Finding the strain along [0001] under uniaxial stress that gives MnFeNi (P3m1) a target volume per atom

This workflow looks for the strain along [0001] under uniaxial stress that brings the volume per atom of MnFeNi (P3m1) to 10.510 Å³, with a tolerance of 0.007 Å³. The calculations use PBE in SIESTA 5.4.2. Calculations are possible at -2.25, -1.5, -0.75 and 0 %. Settings in between these values are not covered.

The starting point is 0 %, and the result there is 10.601 Å³.
The current result is too high. Since stretching a crystal usually gives it more volume, the next setting is chosen on the side that corrects this, which is −1.5 %. It gives 10.514 Å³.
This result is within the tolerance, so the search ends here.